Among 9 crystals of two elements, I searched for one whose shear modulus equals 29.9 GPa to within 1.0 GPa, using revPBE+D3(BJ) calculations in GPAW 26.7.0, one candidate at a time.

The table below gives the mean nearest-neighbour distance of every candidate, taken from earlier calculations.

| candidate | structure | mean nearest-neighbour distance (Å) |
|---|---|---|
| ZnO | zinc blende | 1.9882 |
| GaP | wurtzite | 2.3632 |
| ZnS | zinc blende | 2.3185 |
| InP | wurtzite | 2.5370 |
| AlP | wurtzite | 2.3481 |
| ZnTe | zinc blende | 2.6167 |
| GaH3 | Fd-3m | 1.7629 |
| BP | wurtzite | 1.9383 |
| LaHg | CsCl type | 3.3376 |

Among crystals of two elements, a larger mean nearest-neighbour distance has mostly gone with a lower shear modulus in earlier results, and I chose candidates accordingly.

The first candidate is AlP, whose shear modulus comes out as 44.6 GPa.

Since the result exceeds the target, the next candidate has a larger mean nearest-neighbour distance. I took InP (2.5370 Å) and obtained 30.4 GPa.

This crystal is therefore the one I was looking for.